At what biaxial strain in the (001) plane does the volume per atom of AlGa3AsP3 (Cm) reach 22.1 Å³, within 0.1 Å³? Calculations with PBE+D3 in CP2K 2026.2 answer this. The available settings are 0, +1, +2 and +3 %. No others can be computed.

We start at 0 % and get 21.3 Å³. Current value: too low. Because stretching a crystal usually gives it more volume, we move to +2 %. Result: 21.8 Å³. By a linear estimate, the target lies at about +3.2 %. The closest available setting is +3 %, and it gives 22.1 Å³. That is within the tolerance, so no further run is needed. Total: three runs.